Below, the share of Ge replaced by Hf is varied for Ge2Se3S (single layer) until its lattice parameter a lies within 0.020 Å of 7.042 Å. The calculations were done in UPET with PET-OMAD-S. Results can be looked up for the settings 0, 25, 75 and 100 %, but not for any intermediate setting.

The first run, at 25 %, gives 7.143 Å. This value is too high. With only one run we cannot tell in which direction to move, so we try 75 % next and get 7.335 Å. That moved away from the target, so we turn around and try 0 %, which gives 7.042 Å. With this result the target of 7.042 Å is met, and the search ends.

The following table gathers the runs discussed above and keeps the order in which they were made.

| share replaced (%) | a (Å) |
|---|---|
| 25 | 7.143 |
| 75 | 7.335 |
| 0 | 7.042 |